## Reaching a wanted minimum direct gap in CdGeI6 (single layer): a scan of the biaxial strain in its plane

Calculations with PBEsol in VASP 6.6.1 are used to find the biaxial strain in its plane at which CdGeI6 (single layer) has a minimum direct gap of 0.496 eV, to within 0.005 eV. The choice is limited to -0.8, 0, +0.8 and +1.6 %, because runs were possible only at these settings.

At 0 %, the first calculation gives 0.439 eV. Because the value is too low and one run gives no direction, a second calculation is done at -0.8 %. The result is 0.406 eV. A linear estimate based on the last two runs points to about +1.38 %. We therefore run at +1.6 %, the closest available setting, and obtain 0.499 eV. The difference from the target is within the tolerance, and the search was complete after three runs.